Picking a crystal from crystals of space group R-3m by its formation energy

Using PBE in VASP 6.6.1, we calculate the formation energy of 9 crystals of space group R-3m one by one until a value of 0.17 eV/atom, within 0.04 eV/atom, turns up.

From earlier calculations, the mean nearest-neighbour distance of each candidate is already known:

| candidate | mean nearest-neighbour distance (Å) |
|---|---|
| Ta4V3C7 | 2.1650 |
| Al4Pb | 2.8747 |
| TaV3N4 | 2.0896 |
| Fe5Pd3Pt2 | 2.5703 |
| GaAlN2 | 2.0711 |
| ZrRuN2 | 2.1993 |
| Mg4MnO5 | 2.1373 |
| HfTa | 2.9574 |
| Mn2PI | 2.5965 |

Earlier results for crystals of space group R-3m show that those with a larger mean nearest-neighbour distance mostly have a higher formation energy. We use this to guide the choice.

The first candidate is Ta4V3C7, with a formation energy of -0.54 eV/atom. That's too low, so next is a crystal with a larger mean nearest-neighbour distance: Fe5Pd3Pt2, at 2.5703 Å. It gives -0.01 eV/atom. The result is below the target, which points to a crystal with a larger mean nearest-neighbour distance. For Mn2PI, with a mean nearest-neighbour distance of 2.5965 Å, the value obtained is -0.23 eV/atom. With Mn2PI, the value moved the wrong way despite the guide, which shows that the mean nearest-neighbour distance does not decide everything. We carry on. Because the result is too low, Al4Pb is calculated next. Its mean nearest-neighbour distance of 2.8747 Å is larger, and it yields 0.19 eV/atom. The value is within the tolerance, so the search ends with this crystal after four runs.